Progress report: searching crystals that contain gallium for a given volume per atom

My aim is a crystal among 14 crystals that contain gallium with a volume per atom of 24.70 Å³, give or take 0.70 Å³. I run PBE+D3(BJ) calculations in GPAW for one candidate after another.

The following table lists the known mean atomic mass for each candidate.

| candidate | mean atomic mass (u) |
|---|---|
| GaBi (zinc blende) | 139.35 |
| Ga2TeSe (P6_3mc) | 86.50 |
| GaP (WC type) | 50.35 |
| Ga2SbAs (P-4m2) | 84.03 |
| GaInSbP (Pmm2) | 84.32 |
| GaInSe2 (P6_3mc) | 85.62 |
| Ba2GaAuF8 (P4mm) | 57.78 |
| GaAuF4 (Cmmm) | 57.11 |
| AlGaO3 (Pmn2_1) | 28.94 |
| GaInSbAs (Pmm2) | 95.31 |
| GaIn3Te4 (P3m1) | 115.57 |
| Ba2GaAuH8 (P4mm) | 45.78 |
| Al2GaInSe6 (P-3m1) | 71.23 |
| Ga7InTe3Se5 (P3m1) | 86.28 |

Earlier results for crystals that contain gallium show that those with a higher mean atomic mass mostly have a larger volume per atom, and I used this to guide my choice. The first calculation, for GaP, gives 17.20 Å³. Since the result is too low, I moved to Ga2SbAs, whose mean atomic mass is higher at 84.03 u. The result is 25.91 Å³. Above target, so the next candidate is Al2GaInSe6, with a lower mean atomic mass of 71.23 u. It gives 23.53 Å³. None of my three runs produced the crystal I was after. The results and the search rule place its mean atomic mass between 71.23 u and 84.03 u, and no untried candidate on my list has a value there. The closest was Al2GaInSe6, with 23.53 Å³.